## Adjusting biaxial strain in the (0001) plane to reach a chosen volume per atom in WS2 (P6_3/mmc)

The volume per atom of WS2 (P6_3/mmc) should come to 16.6 Å³ (tolerance 0.1 Å³). The biaxial strain in the (0001) plane is varied, and each setting is calculated with PBE+D3(BJ) in VASP. Calculations are limited to -3, -1.5, 0, +1.5 and +3 %.

Starting at -1.5 %, the calculation gives 17.0 Å³.
So far the value is too high. Known from physics: stretching a crystal usually gives it more volume. Next run uses -3 % and gives 16.6 Å³.
Target reached, and the search ends after two runs.